We determine the biaxial strain in the (0001) plane at which the strain normal to the plane of Ge2Bi2Te5 (R3m) reaches 0.31 %, within 0.09 %, using rev-vdW-DF2 calculations in VASP 6.6.1. Calculations are available only at -1, -0.5, +0.5 and +1 %.

At -1 %, the first calculation yields 0.86 %. It is known that a crystal that is stretched in a plane usually gets thinner across it. As the result was too high, the search moved to +0.5 % and obtained -0.42 %.

From the last two runs, a linear estimate puts the target at about -0.36 %. The closest available setting is -0.5 %, which gives 0.37 %. With this, the search for 0.31 % is complete after three runs.